Among 9 crystals that contain gallium, we look for one with a band gap of 0.463 eV, to within 0.050 eV. Each candidate is calculated in turn with PBE, using VASP. For the structures themselves we relied on a previous relaxation with PBEsol.

The following table shows the mean atomic mass, which is known for every candidate.

```
candidate      structure  mean atomic mass (u)
Ga3As2P             Imm2                 65.00
AlGa3Sb4              Cm                 90.40
GaIn2As3            P3m1                 87.35
ScAlGa4In2O12         P1                 38.62
YAl3Ga2N6           P3m1                 32.78
AlGa6As4N3           R3m                 56.22
Al2GaAs3           I-4m2                 58.08
AlGaIn3N5             Cm                 51.12
GaIn4Sb3As2           Cm                104.41
```

We are guided by earlier results for crystals that contain gallium, in which those with a higher mean atomic mass mostly show a smaller band gap. First we calculate YAl3Ga2N6 and obtain 0.632 eV. We are above the target, so we move to a higher mean atomic mass and take AlGaIn3N5 (51.12 u). The result is 0.449 eV. The search is complete after two runs, since this crystal meets the requirement.